This entry searches 12 crystals that contain indium for a maximum zone-centre phonon frequency without LO shift of 227.61 cm⁻¹. A deviation of 20.00 cm⁻¹ is accepted. Each candidate is calculated in turn with PET-OMAD-S in UPET 0.3.1. The bulk modulus of every candidate is known from earlier calculations. It is listed below.

```
candidate    structure  bulk modulus (GPa)
InCuAgPd          P3m1                 115
GaIn4As5          Imm2                  54
Al2In2BiAs3       Amm2                  52
YAlInN3             Cm                 133
NbInC2          P6_3mc                 143
GaIn3Sb3As        Amm2                  44
Sc4GaInN6           Cm                 197
CuInS2           I-42d                  73
InBPN              R3m                 131
Al3InSb4           R3m                  49
Ga3In5Sb5P3         Pm                  51
In3SbP2          I-4m2                  54
```

Earlier results for crystals that contain indium show a trend. Those with a higher bulk modulus mostly have a higher maximum zone-centre phonon frequency without LO shift. This guides the choice of candidate.

The first candidate is Sc4GaInN6. Its maximum zone-centre phonon frequency without LO shift comes out as 635.43 cm⁻¹. This is above the target. The next candidate should have a lower bulk modulus. The choice is InCuAgPd (115 GPa), which gives 214.46 cm⁻¹. This is the crystal sought. The search stops after two runs.